The minimum direct gap of 10 crystals of two elements is calculated one candidate after another with LAK in VASP 6.6.1, until one is within 0.200 eV of 4.872 eV. The crystal structures had been relaxed with r2SCAN before these calculations.

The following table gives the known mean atomic mass of every candidate.

| candidate | structure | mean atomic mass (u) |
|---|---|---|
| Sr3P4 | Fdd2 | 55 |
| Sn3N4 | I-43d | 59 |
| Nb2O5 | C2/m | 38 |
| PdS | P4_2/m | 69 |
| GeTe | R3m | 100 |
| LaBr3 | P6_3/m | 95 |
| ZrO2 | Pbcn | 41 |
| SiC | wurtzite | 20 |
| TiO2 | Pbca | 27 |
| CaC2 | I4/mmm | 21 |

Among crystals of two elements, a higher mean atomic mass has mostly gone together with a smaller minimum direct gap in earlier results, and the choice was made accordingly.

The first calculation is for Sn3N4 and gives 0.872 eV. Too low a value calls for a lower mean atomic mass. The next candidate, SiC with 20 u, gives 4.953 eV. With this result the search is complete: this crystal is the one required.